For MgAu2F12 (P-4m2), the aim is to find the pressure at which the lattice parameter c comes to 6.30 Å within 0.01 Å. Calculations with rev-vdW-DF2, carried out in VASP 6.6.1, settle the matter. Only the settings 0, 0.5, 1, 1.5 and 2 GPa are open to calculation, which means that the value in question has to be located within this fixed set.

Starting at 0.5 GPa, one obtains 6.44 Å. It is known that pressure usually shortens the lattice parameters. With the current value too high, this fixes the side on which the search must continue, and the run with 1 GPa returned 6.38 Å. A straight line through the last two runs reaches the target at about 1.67 GPa. The nearest available setting is 1.5 GPa, which gives 6.34 Å. Taking the last two results as lying on a straight line gives an estimate of about 2.00 GPa for the target. The closest setting available is 2 GPa, where the calculation gives 6.30 Å. The result falls within the tolerance of the target, and the search is complete after four runs.